I had 9 crystals that contain germanium and wanted one with a mean nearest-neighbour distance of 3.052 Å, give or take 0.030 Å. Using PBE in SIESTA 5.4.2, I calculated the mean nearest-neighbour distance for one candidate after another. I started from the known mean atomic mass of each candidate:

```
candidate       structure  mean atomic mass (u)
Ge2SeSO6               Pm                 35.23
Si3Ge8Sn2Pb            Cm                 79.28
MgZnGe2O4            Cmmm                 37.37
Si3GeC2            P6_3mc                 30.15
TiNiGe       half-Heusler                 59.73
Si2GeSn3N8             Pm                 42.64
GeSb2Te4            I-4m2                118.08
Ti4GeC3             P-43m                 37.52
GeSn2C               Pmm2                 80.52
```

Earlier results offer a useful hint for crystals that contain germanium. Those with a higher mean atomic mass mostly also have a larger mean nearest-neighbour distance, so I chose with that in mind. I began with Si3Ge8Sn2Pb and got 2.521 Å. The result is below the target, so I picked GeSb2Te4, whose mean atomic mass is higher at 118.08 u. It gives 3.051 Å. With this, the search is over: this crystal is the one I was after.